The task: find among 12 crystals that contain cobalt one whose volume per atom is 17.5 Å³, within 0.3 Å³. I worked through the candidates one at a time with PBE+U in VASP.

The table gives the mean atomic mass of each candidate, which I knew beforehand:

| candidate | structure | mean atomic mass (u) |
|---|---|---|
| K2Co6O7 | Pnnm | 36.25 |
| Cr2FeCo3O8 | Cm | 33.19 |
| Ga2InCo3O9 | Cmcm | 38.34 |
| CoAgAuO2 | C2/c | 79.15 |
| CaCoF4 | C2/c | 29.17 |
| FeCoF5 | P2_1/c | 29.97 |
| VMn5Co2O12 | C2/m | 31.77 |
| MgV4Co3O12 | C2/m | 29.84 |
| RbScCoF6 | Imma | 33.71 |
| SrCo2Re2O7 | R32 | 57.49 |
| GdTm3Co14B6 | P6/mmm | 64.75 |
| LiAl2Co3O8 | R3m | 26.12 |

Earlier results offer a useful hint for crystals that contain cobalt. Those with a higher mean atomic mass mostly also have a larger volume per atom, so I chose with that in mind. The search opens with MgV4Co3O12, whose volume per atom turns out to be 10.2 Å³. The value is too low, so the next candidate has a higher mean atomic mass: GdTm3Co14B6, at 64.75 u, giving 11.5 Å³. Since the value is too low, I chose CoAgAuO2, with a mean atomic mass of 79.15 u, which is higher. The result is 17.2 Å³. This is the crystal I was looking for, and the search ends after three runs.